Calculations with PET-OMat-S in UPET 0.3.1 are used to answer one question: at which share of N replaced by C does ScTi3N4 (Cmmm) reach a lattice parameter b of 8.62 Å, within 0.01 Å? Only a fixed set of settings can be run: 0, 6.25, 12.5 and 25 %.

A first calculation at 12.5 % gives 8.65 Å. That is too high. One run does not show which way to go, so a second run follows at 0 %. It gives 8.62 Å. That value is near enough to the target, so we stop after two runs.